Among 11 crystals that contain indium, we seek one with a maximum zone-centre phonon frequency without LO shift of 506 cm⁻¹, allowing a deviation of 20 cm⁻¹. Each candidate is calculated separately with PBE, using GPAW 26.7.0.

Values of the bulk modulus for all candidates, taken from earlier calculations, appear in the following table.

```
candidate   structure  bulk modulus (GPa)
InBAs2          P-4m2               74.96
Sr3In           Fm-3m               17.48
ScInN2           P3m1              131.00
AlIn3      Cu3Au type               38.83
AlGaInAs3        Imm2               59.32
ScZnInC2        P-4m2               91.68
AlInAs2         P-4m2               58.17
Sc2InN3        I4/mmm              185.86
CsInI2          P-3m1               10.78
AlInSbP          P3m1               52.99
InAlSb2           R3m               43.37
```

For crystals that contain indium, earlier results show that the bulk modulus and the maximum zone-centre phonon frequency without LO shift mostly rise together, with a higher bulk modulus usually meaning a higher maximum zone-centre phonon frequency without LO shift. This pattern guided which candidates were tried. For ScInN2, the first crystal tried, the result is 551 cm⁻¹. The result is too high. A crystal with a lower bulk modulus is chosen next, namely ScZnInC2, with 91.68 GPa, and the calculation gives 495 cm⁻¹. The calculation for ScZnInC2 gives 495 cm⁻¹, which meets the target, so the search ends here after two runs.